Search among films that contain titanium for a target maximum atomic spin moment

Using PBEsol in SIESTA 5.4.2, calculate the maximum atomic spin moment of 10 films that contain titanium one by one until one comes to 0.63 μB within 0.09 μB. Previously calculated density of states near the Fermi level per candidate:

```json
[
  {"candidate": "ZrTiCu(001)", "crystal structure": "–", "film": "11 Å, Ti at the surface", "DOS within 0.2 eV of the Fermi level (states/eV per atom)": 1.0},
  {"candidate": "TiCr2S4(001)", "crystal structure": "C2/m", "film": "5.3 Å", "DOS within 0.2 eV of the Fermi level (states/eV per atom)": 0.7},
  {"candidate": "Cs2TiPCl(11-20)", "crystal structure": "P-6m2", "film": "8.5 Å", "DOS within 0.2 eV of the Fermi level (states/eV per atom)": 0.5},
  {"candidate": "TiVO4(100)", "crystal structure": "I-4m2", "film": "5.6 Å", "DOS within 0.2 eV of the Fermi level (states/eV per atom)": 0.3},
  {"candidate": "Ba2TiMnSe6(10-10)", "crystal structure": "–", "film": "12 Å, Se at the surface", "DOS within 0.2 eV of the Fermi level (states/eV per atom)": 0.3},
  {"candidate": "Ti6AlPb(0001)", "crystal structure": "–", "film": "10 Å, Al at the surface", "DOS within 0.2 eV of the Fermi level (states/eV per atom)": 1.3},
  {"candidate": "TiAlO3(11-20)", "crystal structure": "R3c", "film": "9.9 Å", "DOS within 0.2 eV of the Fermi level (states/eV per atom)": 0.4},
  {"candidate": "HfTiCrN3(110)", "crystal structure": "I4mm", "film": "6.5 Å", "DOS within 0.2 eV of the Fermi level (states/eV per atom)": 0.3},
  {"candidate": "Ti2Co3Rh3(111)", "crystal structure": "–", "film": "8 Å, Rh at the surface", "DOS within 0.2 eV of the Fermi level (states/eV per atom)": 1.2},
  {"candidate": "TiCo2Sn(110)", "crystal structure": "Heusler", "film": "8.5 Å", "DOS within 0.2 eV of the Fermi level (states/eV per atom)": 0.8}
]
```

Earlier results for films that contain titanium show that those with a higher density of states near the Fermi level mostly have a smaller maximum atomic spin moment. Used this to choose the next candidate.

The first crystal calculated is HfTiCrN3(110), giving 2.92 μB.

Since the last result is too high, tried Ti6AlPb(0001) (a higher density of states near the Fermi level, 1.3 states/eV per atom) and got 0.68 μB.

Match found: this is the crystal that was looked for. Search closed.